Which of 13 crystals of three elements has a density of 4.7 g/cm³, within 0.3 g/cm³? We calculate the density with PBEsol in VASP, one candidate at a time. The following list shows the mean atomic mass, known for all candidates.

```
candidate	mean atomic mass (u)
ZrNb2C (P6_3/mmc)	72.26
CoAsO3 (P4mm)	36.37
AgIrGe2 (Pmn2_1)	111.34
CoNi2Pd (F-43m)	70.68
Rb3AgBr4 (Pm-3m)	85.49
InAu4Sb (R3)	170.74
HfNbC2 (P4/mmm)	73.85
SrZrO3 (Cmcm)	45.37
TiMnO4 (Cmmm)	27.80
KBaNa4 (P-6m2)	44.73
TiGeSb (P4/nmm)	80.75
Sc3In5N8 (P-42m)	51.31
Sn3Te2S2 (P-1)	96.49
```

Among crystals of three elements, earlier results show that a higher mean atomic mass mostly goes with a higher density. This guides the choice.

For CoNi2Pd, the first candidate, the calculation gives 10.0 g/cm³. The result exceeds the target. We move to a lower mean atomic mass and pick TiMnO4 (27.80 u), which gives 4.7 g/cm³. This crystal is the one the search looks for, and the search ends after two runs.